Which of the crystals that contain gallium has the wanted maximum zone-centre phonon frequency without LO shift

The aim is to identify, among 10 crystals that contain gallium, a crystal with a maximum zone-centre phonon frequency without LO shift of 391 cm⁻¹ within 5 cm⁻¹, calculating the maximum zone-centre phonon frequency without LO shift of one candidate after another with PBE+D3 in SIESTA.

The table below lists the volume per atom for each candidate, taken from earlier calculations.

| candidate | volume per atom (Å³) |
|---|---|
| GaAs (zinc blende) | 23.816 |
| GaSb (zinc blende) | 29.844 |
| Ga4Se3S (P3m1) | 24.678 |
| Ga2AsP (P3m1) | 22.301 |
| Ga4TeSeS2 (P3m1) | 25.138 |
| GaP (zinc blende) | 20.805 |
| Ga2S3 (Cc) | 21.757 |
| AlGaSbAs (P3m1) | 26.585 |
| AlGaIn2Sb4 (Cm) | 32.754 |
| GaN (wurtzite) | 11.702 |

Within crystals that contain gallium, previous results suggest that a larger volume per atom usually comes with a lower maximum zone-centre phonon frequency without LO shift, so the volume per atom serves as a guide. The calculation for Ga4Se3S, the first candidate, yields a maximum zone-centre phonon frequency without LO shift of 326 cm⁻¹. To bring the result up, a crystal with a smaller volume per atom is needed, and Ga2S3, with a volume per atom of 21.757 Å³, gives 389 cm⁻¹. This meets the target of 391 cm⁻¹ within the tolerance, so this crystal is the match, after two runs.